The density of Rh (fcc) as a function of biaxial strain in the (110) plane

For Rh (fcc), the density depends on the biaxial strain in the (110) plane. We look for the setting that gives 12.10 g/cm³, within 0.02 g/cm³, using SevenNet-0 in SevenNet. The available settings are limited to -2, -1, 0, +1 and +2 %. Other settings cannot be computed.

We start at 0 %. The result is 11.99 g/cm³. Here the result is too low. Since stretching a crystal usually lowers its density, we can tell where to look rather than guess. The next run uses -1 %, and it yields 12.09 g/cm³. This is within the tolerance of the target, so the search ends after two runs.